**Which of the antimony-doped crystals has the wanted change in volume per atom?**

The goal is a change in volume per atom of 2.527 %, within 0.200 %. The candidates are 10 antimony-doped crystals. We calculate them one after the other with LDA, using VASP.

Earlier calculations provide one more number per candidate, the distance to the site's neighbours. See the table.

```
candidate   crystal structure                                                                defect  mean distance to neighbours (Å)
MgZnCd4Se6                 Pm                                            Sb-doped, cell of 24 atoms                           2.7030
SiGe3Sn2                 P3m1                                            Sb-doped, cell of 24 atoms                           2.6507
InAg6Sn                P4/mmm     Sb-doped, +3% biaxial strain in the (001) plane, cell of 32 atoms                           2.9465
InPt5Si                P4/mmm                                            Sb-doped, cell of 28 atoms                           2.5719
BeCdSeS                   R3m                                            Sb-doped, cell of 28 atoms                           2.3217
Si3N4                    P31c                                            Sb-doped, cell of 28 atoms                           2.0246
Mg2PtO4                  Imma                                            Sb-doped, cell of 28 atoms                           2.1006
Si3Sn                     R3m                                            Sb-doped, cell of 28 atoms                           2.5644
ZrTaNb2N4                P3m1  Sb-doped, −2.4% biaxial strain in the (0001) plane, cell of 32 atoms                           2.3244
SiGe4Sn3                P-43m                                            Sb-doped, cell of 32 atoms                           2.6566
```

This rule holds for antimony-doped crystals in earlier results: if the distance to the site's neighbours is larger, the change in volume per atom is mostly smaller. It guides the search.

For Sb-doped Si3N4, the first candidate, the change in volume per atom is 4.753 %. The result is too high. Next comes a crystal with a larger distance to the site's neighbours. We take Sb-doped ZrTaNb2N4 (2.3244 Å) and get 1.296 %. We draw a straight line through the last two results. It points to a distance to the site's neighbours of about 2.2176 Å. The closest remaining crystal is Sb-doped BeCdSeS (2.3217 Å). Its result is 2.397 %. So this crystal is the one we wanted. We stop.